## Choosing one of the films that contain germanium by its work function

Among 14 films that contain germanium, I searched for the one whose work function is 3.900 eV, with a tolerance of 0.040 eV. I calculated the work function for each candidate in turn using r2SCAN in VASP 6.6.1.

The following table shows the mean nearest-neighbour distance of the candidates, as known from earlier calculations.

```
candidate         crystal structure    film  mean nearest-neighbour distance (Å)
NiPdSiGe(010)                Pmc2_1  11.8 Å                               2.3575
Cu2GeSe3(010)                  Imm2  17.5 Å                               2.3611
SrPtGe3(100)                   I4mm   6.7 Å                               2.6366
Ni2SiGe(010)                 Pmc2_1  16.9 Å                               2.2829
Mo2Si3Ge(010)                  Amm2   6.8 Å                               2.5550
NiRu2Si2Ge(110)              P4/mmm   6.3 Å                               2.4441
GeSn(100)                      C2/m  10.8 Å                               2.6505
IrGe(001)                      Pnma  12.5 Å                               2.4633
TiNiGe2(010)                 Pmn2_1  11.5 Å                               2.4575
Si2GeSnC2(11-20)               P3m1   5.2 Å                               1.9506
TiSiGe(010)                    Fdd2   6.5 Å                               2.5953
CaPd2Ge2(100)                I4/mmm   6.4 Å                               2.5824
Co2SiGe(001)                   P2_1  17.9 Å                               2.2974
SrGe2(11-20)              CdI2 type  10.3 Å                               2.7626
```

For films that contain germanium, earlier results suggest that the work function is mostly smaller when the mean nearest-neighbour distance is larger. I used this rule to pick candidates.

The search started with TiSiGe(010), whose work function turned out to be 3.976 eV.

The value was too high. I therefore picked SrPtGe3(100), with a larger mean nearest-neighbour distance of 2.6366 Å, and got 3.925 eV.

That meets the target of 3.900 eV within the tolerance, so this is the crystal I wanted, found after two runs.